To identify which of 10 crystals of space group P-6m2 has a maximum zone-centre phonon frequency without LO shift of 750.58 cm⁻¹ within 10.00 cm⁻¹, we compute the maximum zone-centre phonon frequency without LO shift of individual candidates sequentially with MACE-MPA-0 in MACE.

The following table gives the known mean atomic mass for all candidates.

```
candidate,mean atomic mass (u)
La2GaNi8Cu,73
Pd4SiGe,88
Y5GaN6,50
Sc2TiN2O2,28
Y2Te2Se,102
Pd8SiGe3,91
HfVNi6,73
VCrMo2N4,44
KCa4AsO3,36
MgCuS2,38
```

For crystals of space group P-6m2, prior data suggest that the mean atomic mass and the maximum zone-centre phonon frequency without LO shift move in opposite directions: a higher mean atomic mass mostly coincides with a lower maximum zone-centre phonon frequency without LO shift. This relation is used to guide the search.

The initial candidate, Pd8SiGe3, returns a maximum zone-centre phonon frequency without LO shift of 252.65 cm⁻¹.

With the result too low, Sc2TiN2O2 is selected for its lower mean atomic mass (28 u). Its calculated value is 754.24 cm⁻¹.

Its result meets the target of 750.58 cm⁻¹, so this is the crystal that was looked for.